Matching a prescribed work function within a set of films that contain titanium

Which of 11 films that contain titanium has a work function of 3.8 eV, within 0.1 eV, is settled here by calculating the candidates one after another with r2SCAN in VASP 6.6.1. Values of the mean nearest-neighbour distance, known from earlier calculations, are collected below for all candidates.

```json
[
  {"candidate": "TiNbC2(11-20)", "crystal structure": "R-3m", "film": "9.3 Å", "mean nearest-neighbour distance (Å)": 2.1177},
  {"candidate": "TiAl2(001)", "crystal structure": "I4_1/amd", "film": "18.1 Å", "mean nearest-neighbour distance (Å)": 2.7244},
  {"candidate": "Ti2VMoN2(100)", "crystal structure": "Imm2", "film": "4.0 Å", "mean nearest-neighbour distance (Å)": 1.9774},
  {"candidate": "Ti2NiIrSi2(100)", "crystal structure": "Pmn2_1", "film": "3.7 Å", "mean nearest-neighbour distance (Å)": 2.4008},
  {"candidate": "HfTiN(010)", "crystal structure": "Cmmm", "film": "11.2 Å", "mean nearest-neighbour distance (Å)": 2.1267},
  {"candidate": "TiTaRu2(110)", "crystal structure": "P4/mmm", "film": "8.7 Å", "mean nearest-neighbour distance (Å)": 2.6183},
  {"candidate": "Ti2AlCu(001)", "crystal structure": "P2_1/m", "film": "15.0 Å", "mean nearest-neighbour distance (Å)": 2.6207},
  {"candidate": "TiTaSi2Ge2(110)", "crystal structure": "F222", "film": "6.3 Å", "mean nearest-neighbour distance (Å)": 2.4630},
  {"candidate": "HfTi2CN2(010)", "crystal structure": "Imm2", "film": "4.3 Å", "mean nearest-neighbour distance (Å)": 2.0965},
  {"candidate": "Ti2N(001)", "crystal structure": "rutile", "film": "6.0 Å", "mean nearest-neighbour distance (Å)": 1.9740},
  {"candidate": "TiSi(010)", "crystal structure": "Cmmm", "film": "12.4 Å", "mean nearest-neighbour distance (Å)": 2.6391}
]
```

Earlier results for films that contain titanium show that those with a larger mean nearest-neighbour distance mostly have a larger work function. This guides the choice among the candidates. For Ti2NiIrSi2(100), the first candidate, the work function comes out as 4.6 eV. The result is too high, so the next candidate should have a smaller mean nearest-neighbour distance: TiNbC2(11-20), at 2.1177 Å, which gives 3.8 eV. At 3.8 eV, the result for TiNbC2(11-20) meets the target. In all, two runs were needed.